**Which of the films with (11-20) faces has the wanted ionisation energy**

12 films with (11-20) faces. Looking for an ionisation energy of 6.581 eV (within 0.100 eV). One calculation per candidate, HSE06@PBE in GPAW. Note on geometry. Relaxed earlier with PBEsol, a different method.

The table lists the band gap for each candidate. These values come from earlier calculations.

```
candidate         crystal structure                    film  band gap (eV)
K4PdPt(11-20)                  R-3m                  10.7 Å           1.21
MgZnTe2(11-20)                  R3m                   6.6 Å           2.56
NaBiSe2(11-20)                  R3m                   7.4 Å           2.16
Ca2SbBr(11-20)                P-6m2                   7.9 Å           1.82
GaSb(11-20)                wurtzite                   8.6 Å           1.38
AlBPN(11-20)                    R3m                   7.9 Å           1.76
AgHF2(11-20)                   R-3m                   7.4 Å           3.92
Si5Ge(11-20)                   P3m1         3.9 Å, H-capped           2.84
MgZn2HgS4(11-20)               P3m1                   7.8 Å           2.98
LiGaO2(11-20)                  R-3m                   4.4 Å           3.65
MgO(11-20)                 P6_3/mmc                   7.0 Å           4.59
GaInAsP(11-20)                    –  8 Å, As at the surface           2.06
```

We pick using a trend seen before in films with (11-20) faces. Those with a larger band gap mostly have a higher ionisation energy. The trend is not assumed beyond films with (11-20) faces. First calculation, AlBPN(11-20): 5.618 eV. Too low a result points to a larger band gap, and MgZnTe2(11-20), at 2.56 eV, is calculated next, yielding 5.903 eV. Linear estimate: band gap near 4.46 eV. Nearest remaining candidate is MgO(11-20), at 4.59 eV. Got 6.609 eV. The crystal we looked for is found. The search ends.